In this example we ask at which biaxial strain in the (001) plane the volume per atom of SiO2 (rutile) reaches 7.513 Å³, within 0.020 Å³. We answer the question with calculations using BKS in LAMMPS. The available settings are limited to -2, -1, 0, +1 and +2 %, and the answer must be sought among these.

A first calculation is made at 0 %. The result is 7.625 Å³. Our result is too high, and we use what is known to decide the next step. As stretching a crystal usually gives it more volume, the appropriate setting is -1 %. With it we obtain 7.519 Å³. The result meets the target of 7.513 Å³ within the tolerance, and no further runs are needed.